The density of Ba2HfTiO6 (Pmm2) depends on the strain along [010] under uniaxial stress. Runs with PET-OMAD-S in UPET are used to find where it comes to 7.246 g/cm³, within 0.004 g/cm³. Runs can only be done at 0, +0.75, +1.5 and +2.25 %. Nothing in between is available.

The first run, at +0.75 %, gives 7.271 g/cm³. So far the result is too high. It is known that stretching a crystal usually lowers its density. This points to +2.25 % as the next setting, and it gives 7.217 g/cm³. From a linear estimate through the last two points, the target lies near +1.44 %. The closest available setting, +1.5 %, yields 7.245 g/cm³. The target of 7.246 g/cm³ is met within the tolerance, and the search finishes after three runs.